## Search among films that contain indium for a crystal with the wanted ionisation energy

Among 12 films that contain indium, we look for one whose ionisation energy equals 5.61 eV, within 0.03 eV, calculating one candidate after another with HSE06@PBE in GPAW. The crystal structures come from a prior relaxation with PBE.

The table below collects the band gap of the candidates from earlier calculations.

| candidate | crystal structure | film | band gap (eV) |
|---|---|---|---|
| Ga5InAs3P3(10-10) | P31m | 6.0 Å | 1.615 |
| AlInSbN3(100) | – | 10 Å, Sb at the surface | 2.656 |
| YInB2N4(010) | Cm | 5.8 Å | 1.887 |
| Al2Ga2InAs5(010) | Cm | 6.2 Å | 1.014 |
| Ga2InAsP2(100) | Imm2 | 8.1 Å | 1.932 |
| Al2InN3(11-20) | P3m1 | 6.5 Å | 2.250 |
| In2SbP(110) | – | 9 Å, P at the surface | 0.805 |
| GaIn5P6(10-10) | P31m | 18.7 Å | 1.601 |
| Ga5In10Sb4As11(11-20) | – | 11 Å, Sb at the surface | 1.102 |
| YInN2(11-20) | R-3m | 6.9 Å | 1.114 |
| AlIn2AsP2(100) | Imm2 | 8.3 Å | 2.105 |
| InP(10-10) | wurtzite | 14.5 Å | 1.459 |

For films that contain indium, earlier results indicate that the band gap and the ionisation energy mostly rise together. The search therefore picks candidates by their band gap.

We start with GaIn5P6(10-10), which gives 5.51 eV.

This is too low, so the next candidate has a larger band gap: YInB2N4(010), at 1.887 eV. It gives 5.15 eV.

The value for YInB2N4(010) departs from the target instead of approaching it, so the band gap alone does not guide the search reliably. Further candidates follow. To bring the result up toward the target, we choose a larger band gap: AlInSbN3(100) with 2.656 eV, giving 5.63 eV.

With this result, the crystal matches the target, and the search finishes.